The aim is to find the biaxial strain in the (0001) plane at which the density of CdTe (P3_121) reaches 6.09 g/cm³, within 0.01 g/cm³, using MACE-MPA-0 calculations in MACE 0.3.16. We can run the calculations at -1.5, -0.75, 0, +0.75 and +1.5 %, and at no other settings.

A first run at 0 % comes out at 6.19 g/cm³.

At present the value is too high. Physics tells us that stretching a crystal usually lowers its density, so +0.75 % comes next. Its result is 6.14 g/cm³.

A straight line through the last two runs reaches the target at about +1.50 %. The nearest available setting is +1.5 %, which gives 6.09 g/cm³.

This lies within the tolerance, so the search ends here.